This search uses LDA in SIESTA to find out at which share of B replaced by Ga the mean nearest-neighbour distance of InBSb2 (P3m1) comes to 2.683 Å, within 0.010 Å. For this, the options are 0, 25, 50, 75 and 100 %, with nothing outside that list.

At 0 %, the first result is 2.419 Å. Run one used an extreme setting, and its value was too low. That leaves settings on one side only, and 25 % comes next, giving 2.461 Å. That moved in the right direction, though not far enough. Going on to 50 % gives 2.505 Å. The result moved toward the target without reaching it, so 75 % comes next. It gives 2.569 Å. Since the last step helped but fell short, we continue to 100 %. The result is 2.680 Å. This is close enough to 2.683 Å, and the search ends.